The aim is to find, among 10 crystals of space group F-43m that contain oxygen, one whose minimum direct gap is 1.694 eV to within 0.100 eV. Each candidate is calculated in turn with r2SCAN, using GPAW. Before these calculations, all structures were relaxed with PBE. For every candidate, the mean atomic mass is known in advance. Here they are:

```
candidate  mean atomic mass (u)
HfMoPbO6                  64.18
SiGeO4                    27.45
SnSiO4                    35.13
MgZnIn4O8                 48.35
HgSO4                     49.44
BaCaYTaO6                 54.33
BaCaYNbO6                 45.52
ZnSO4                     26.91
MgCdCo4O8                 35.75
ZrSiO4                    30.55
```

Earlier results for crystals of space group F-43m that contain oxygen show that those with a higher mean atomic mass mostly have a smaller minimum direct gap, which helps choose where to look next.

To start, we calculate BaCaYTaO6 and get 3.894 eV. The result is too high, so the next mean atomic mass should be higher. HfMoPbO6 has 64.18 u. It gives 1.627 eV. This is the crystal we were looking for, so the search stops here.